Problem: for Li2O (antifluorite), which biaxial strain in the (111) plane brings the in-plane stress to 1.887 GPa within 0.200 GPa? Each trial is a PBE calculation in ABINIT 10.8.3. The search is restricted to -1.6, -0.8, +0.8 and +1.6 %, since no other settings can be run.

The first run, at -1.6 %, gives -2.979 GPa. Because more stretching needs more tensile stress, a result that is too low calls for -0.8 % next. It gives -1.435 GPa. By a straight line through the last two runs, the target lies at about +0.92 %. Running +0.8 %, the closest available, yields 1.337 GPa. The last step went the right way but not far enough, so the next run is at +1.6 %, further on. It gives 2.577 GPa. The search ends without a match: +0.8 % and +1.6 % are neighbouring settings whose results bracket 1.887 GPa, yet both miss the tolerance. Closest is +0.8 % (1.337 GPa). Linear interpolation places 1.887 GPa at about +1.15 %.